For InN (zinc blende), the volume per atom depends on the share of In replaced by Al. The search seeks a volume per atom of 13.27 Å³, within 0.30 Å³. The calculations use SevenNet with SevenNet-l3i5. The possible settings are 0, 25, 50, 75 and 100 %. Values between them were not calculated.

The first run, at 0 %, gives 16.18 Å³. A result that is too high at an extreme setting leaves settings on one side only. The search therefore continued with 25 %. This run gave 14.55 Å³. The last two runs define a straight line. It meets the target at about 45 %. The next run is at 50 %, the nearest setting. The result is 13.10 Å³. The target is reached at 50 %, with 13.10 Å³.

The table below lists all runs described above, in the order in which they were made.

<table>
<tr><th>share replaced (%)</th><th>volume per atom (Å³)</th></tr>
<tr><td>0</td><td>16.18</td></tr>
<tr><td>25</td><td>14.55</td></tr>
<tr><td>50</td><td>13.10</td></tr>
</table>